### Ionisation energy as a selection criterion for films that contain aluminium

Calculations with HSE06@PBE in GPAW are carried out on 11 films that contain aluminium, one at a time, to find one with an ionisation energy of 6.86 eV, within 0.06 eV. The atomic positions and cell parameters were fixed at the result of a preceding relaxation with PBEsol. Earlier calculations provide the band gap for every candidate, as summarised in the following table.

| candidate | crystal structure | film | band gap (eV) |
|---|---|---|---|
| AlGaO3(0001) | R-3 | 8.8 Å | 5.52 |
| LaAlH6(11-20) | R-3m | 12.9 Å | 3.27 |
| GaAl3N4(010) | Cm | 7.8 Å | 3.74 |
| Al2GaAs3(010) | Imm2 | 12.1 Å | 1.62 |
| LiAlO2(11-20) | R-3m | 7.0 Å | 4.91 |
| Al3InN4(11-20) | P3m1 | 8.0 Å | 2.52 |
| Al2O3(110) | C2/m | 11.3 Å | 4.46 |
| AlSb(11-20) | wurtzite | 6.5 Å | 1.03 |
| AlAs(110) | zinc blende | 18.1 Å | 1.57 |
| Al2GaAs2P(11-20) | P3m1 | 7.9 Å | 1.79 |
| AlGaInP3(010) | Imm2 | 5.9 Å | 1.03 |

Previous calculations on films that contain aluminium show a tendency for the ionisation energy to be higher when the band gap is larger. This tendency informs the choice of the next candidate.

AlGaInP3(010) is taken as the first candidate. The calculated ionisation energy is 5.76 eV. Since the result falls short of the target, the next candidate should have a larger band gap. LaAlH6(11-20), at 3.27 eV, is selected and yields 5.90 eV. As the result is too low, a candidate with a larger band gap is taken next. For LiAlO2(11-20) (4.91 eV), the calculation gives 6.95 eV. Fitting a straight line to the last two points gives a band gap of roughly 4.77 eV for the target. Among the candidates left, Al2O3(110), with 4.46 eV, is closest. Its result is 6.86 eV. With this result the search is complete after four runs. The crystal matches 6.86 eV within the tolerance.